**What biaxial strain in the (001) plane brings Al3Co2Cu (C2/m) to the wanted density**

We look for the biaxial strain in the (001) plane that brings the density of Al3Co2Cu (C2/m) to 5.832 g/cm³, allowing a deviation of 0.020 g/cm³. Each run uses PET-OMat-S in UPET 0.3.1. We are restricted to runs at -3.6, -2.4, -1.2 and 0 %.

A first run is made at 0 %, and it gives 5.703 g/cm³. It is known that stretching a crystal usually lowers its density. Since the value so far is too low, this points the search toward −2.4 %, and that setting gives 5.880 g/cm³. The linear estimate from the last two runs is about −1.7 %. The closest setting we can use is −1.2 %, and there the result is 5.792 g/cm³. The settings −2.4 % and −1.2 % are neighbours, and the target of 5.832 g/cm³ lies between their results, but neither result is within the tolerance. The closer of the two is −1.2 %, with 5.792 g/cm³. A straight line between the two results reaches the target at about −1.7 %.

For reference, all runs from this solution are collected here in the order they were carried out.

\begin{tabular}{lr}
\hline
strain (\%) & density (g/cm³) \\
\hline
0 & 5.703 \\
-2.4 & 5.880 \\
-1.2 & 5.792 \\
\hline
\end{tabular}